This part looks for the biaxial strain in the (0001) plane that gives LiOsO3 (R-3c) a density of 8.257 g/cm³, within 0.010 g/cm³. All runs use PET-OMAD-S in UPET 0.3.1. Calculations are only available at the following settings: -1.5, -0.75, 0, +0.75 and +1.5 %.

We start at 0 %, which gives 8.369 g/cm³.

The value so far is too high. Since stretching a crystal usually lowers its density, the next setting to try is +0.75 %, which gave 8.318 g/cm³.

A straight line through the last two runs reaches the target at about +1.65 %. The nearest available setting is +1.5 %, which gives 8.263 g/cm³.

With that, the result is within the tolerance and the search is done.